It was to be found at which biaxial strain in the (001) plane the density of TaNb3O8 (Pmmm) comes to 6.58 g/cm³, within 0.01 g/cm³. For this, calculations were run with MACE-MPA-0 in MACE. The settings at which runs are possible are limited to 0, +0.5, +1 and +1.5 %.

A value of 6.67 g/cm³ was obtained from the first run, at 0 %.

So far the value is too high. The next setting, +0.5 %, was picked on the side indicated by the fact that stretching a crystal usually lowers its density, and it gave 6.63 g/cm³.

By a linear estimate through the last two runs, about +1.12 % would be needed. At +1 %, the nearest setting available, 6.58 g/cm³ was obtained.

The target of 6.58 g/cm³ is met within the tolerance, so no further runs were needed.